Matching a required net spin moment per atom within a set of films with (100) faces that contain oxygen

This record covers a search among 10 films with (100) faces that contain oxygen for a net spin moment per atom of 0.177 μB within 0.030 μB. The net spin moment per atom of each candidate was calculated individually, using r2SCAN in the unnamed plane-wave code. Earlier calculations had given the following values of mean nearest-neighbour distance for the candidates.

```
candidate          crystal structure    film  mean nearest-neighbour distance (Å)
NiAsO4(100)                   I4_1md   9.3 Å                                 1.81
Sr2CoCu2S2O2(100)             I4/mmm   7.6 Å                                 2.21
VO2(100)                        Pnma   4.6 Å                                 1.78
SmClO(100)                    P4/nmm   3.9 Å                                 2.42
CaRuO3(100)                     Pnma  11.1 Å                                 2.02
Mg4NiO5(100)                    C2/m   8.6 Å                                 1.97
Sr2Fe2Se2OF2(100)             I4/mmm   8.0 Å                                 2.30
TiNbO4(100)                    I-4m2   5.9 Å                                 1.90
BaY2NiO5(100)                   Immm   3.7 Å                                 2.17
CaVO3(100)                      Pnma  10.6 Å                                 1.93
```

Previous results for films with (100) faces that contain oxygen had shown that a larger mean nearest-neighbour distance was mostly accompanied by a larger net spin moment per atom, and the next pick was based on this. Sr2CoCu2S2O2(100) was calculated first. Its net spin moment per atom came out at 0.317 μB. Since the value exceeded the target, BaY2NiO5(100) was chosen for its smaller mean nearest-neighbour distance of 2.17 Å. The result was 0.222 μB. Too high. The next candidate, CaRuO3(100), had a smaller mean nearest-neighbour distance (2.02 Å) and gave 0.400 μB. With CaRuO3(100), the value moved away from the target even though the mean nearest-neighbour distance suggested otherwise. The search continued with this in mind. To bring the value down, a smaller mean nearest-neighbour distance was needed. CaVO3(100), at 1.93 Å, was calculated and returned 0.200 μB. The requirement was met, and no further crystals were examined.